## Searching among crystals of space group R-3m that contain nitrogen for a given elastic constant C13

There are 15 crystals of space group R-3m that contain nitrogen to choose from. We want one whose elastic constant C13 is 102.04 GPa, within 6.00 GPa, and we calculate one candidate at a time with SevenNet-0 in SevenNet.

Before we begin, it helps to see what is known. Earlier calculations give the following mean nearest-neighbour distances for the candidates.

| candidate | mean nearest-neighbour distance (Å) |
|---|---|
| In2TeN | 2.65 |
| Sr2NF | 2.64 |
| Zr3Sn3N8 | 2.14 |
| Zr3Ge3N8 | 2.07 |
| Sc6InN7 | 2.26 |
| Zr5Hf2N7 | 2.28 |
| YAl4N5 | 2.11 |
| VMoN2 | 2.09 |
| Hf2AlN | 2.42 |
| Y3InN4 | 2.43 |
| Y2ScAlN4 | 2.28 |
| ScGaN2 | 2.18 |
| Zr3Si3N8 | 1.97 |
| Zr2SeN | 2.44 |
| Sc4InN5 | 2.26 |

Earlier results for crystals of space group R-3m that contain nitrogen show that those with a larger mean nearest-neighbour distance mostly have a lower elastic constant C13. We use this to guide the choice.

We begin with Zr3Ge3N8. Its elastic constant C13 comes out as 159.72 GPa. The value is above the target. We therefore choose Sc6InN7, which has a larger mean nearest-neighbour distance of 2.26 Å, and obtain 101.56 GPa. This crystal meets the target of 102.04 GPa. The search took two runs.